Calculations with HSE06@PBE in GPAW, one candidate at a time, are used to find which of 12 films with (010) faces has an ionisation energy of 5.42 eV, within 0.10 eV. The crystal structures used here had been relaxed beforehand with PBEsol.

Earlier calculations give the band gap of each candidate, listed in the table below.

```
candidate,crystal structure,film,band gap (eV)
LaTaO4(010),Cmc2_1,7.3 Å,5.235
MgZnO2(010),Pmmn,4.2 Å,3.844
Al2GaInP4(010),Cm,9.8 Å,1.710
CaMgC2N4(010),C2/m,8.6 Å,4.093
MgCd3Se2S2(010),Cm,6.3 Å,2.769
ZrSi3O8(010),Cmmm,9.5 Å,4.487
GeSnTe2(010),Cm,8.6 Å,0.809
Li4TaAlO6(010),Amm2,15.5 Å,5.165
Al3Ga2As3P2(010),Cm,5.9 Å,0.988
Ga5As3P2(010),Cm,5.9 Å,0.833
ZnCd3Se4(010),Cm,8.4 Å,2.494
HfSnO4(010),P2_1/m,6.9 Å,4.437
```

Among films with (010) faces, a larger band gap mostly goes with a higher ionisation energy, according to earlier results. This helps us choose the next candidate.

1. We start with Al3Ga2As3P2(010). The calculation gives 5.79 eV.
2. Too high. We therefore choose GeSnTe2(010), whose band gap is smaller (0.809 eV), and find 4.61 eV.
3. Too low. We therefore choose Ga5As3P2(010), whose band gap is larger (0.833 eV), and find 5.50 eV.

Since this crystal meets the target, the search is finished after three runs.